The question addressed here was at which biaxial strain in the (001) plane the minimum direct gap of LuScTa2O8 (C2) would equal 3.943 eV to within 0.005 eV. It was answered with PBE calculations in the unnamed plane-wave code. The grid of settings comprised -3, -2, -1 and 0 % only.

The first run, at 0 %, gave 3.960 eV. The starting run was made at the end of the available range, and its value was too high. Only settings on one side were left, and -2 % was tried next. It gave 3.908 eV.

The straight line through the previous two runs crossed the target at about -0.7 %. At -1 %, the setting nearest to this, the value was 3.943 eV. The value was within the tolerance, and the search was complete after three runs.